Finding a crystal with a chosen electron affinity among films with (101) faces

The task is to find, among 15 films with (101) faces, a crystal with an electron affinity of 1.53 eV give or take 0.10 eV. We work through the candidates one by one, using HSE06@PBE in GPAW. All calculations start from crystal structures relaxed with PBEsol.

Here are the values of band gap for the candidates, known from earlier calculations.

```
candidate       crystal structure                    film  band gap (eV)
ZnGa2TeS3(101)                  –  9 Å, Te at the surface          2.407
BaSrCl4(101)               P4/mmm                   8.2 Å          6.505
SiO2(101)                  rutile                  11.3 Å          5.771
ZnGa2S3O(101)                   –   9 Å, O at the surface          3.751
ZrO2(101)                P4_2/nmc                   8.8 Å          5.745
Zr5S2O8(101)                    –  15 Å, S at the surface          3.540
ZnGa2S4(101)                    –   9 Å, S at the surface          3.215
Bi2SeO2(101)               I4/mmm                  11.1 Å          2.114
LaBiSe2O(101)              P4/nmm                   7.9 Å          0.830
InTlSe2(101)               I4/mcm                   5.2 Å          2.110
Hf3Se2O4(101)                   –  9 Å, Se at the surface          2.443
In2CdSe4(101)               I-42m                  15.5 Å          1.631
Hf3S2O4(101)                    –   9 Å, S at the surface          3.608
NaGaTe2(101)               I4/mcm                  15.5 Å          1.221
HfO2(101)                       –   9 Å, O at the surface          6.200
```

We can use what earlier results tell us about films with (101) faces. In these, the ones with a larger band gap mostly have a smaller electron affinity, and this steers the search.

The first candidate is ZnGa2S3O(101), and its electron affinity comes out at 3.80 eV. We are too high, which points to a crystal with a larger band gap. With 6.505 eV, BaSrCl4(101) fits, and it gives 1.55 eV. This crystal matches the target of 1.53 eV, so the search ends after two runs.